Target: band gap of AlInSbAs (P3m1) equal to 1.65 eV, tolerance 0.05 eV. Variable: thickness of a film with (11-20) faces. Method: PBEsol. Program: the unnamed code. Runs are available only at the following settings: 4.3, 8.6, 13 and 17.3 Å.

At 17.3 Å, the calculated value is 0.56 eV. The initial run, at the outermost available setting, gave a value that is too low. One side of the range is left. 13 Å is tried next and yields 0.78 eV.

Moving further in the same direction, to 8.6 Å, gives 1.17 eV. Direction correct, step insufficient. Next run at 4.3 Å: 1.65 eV. This is within the tolerance, and the search ends.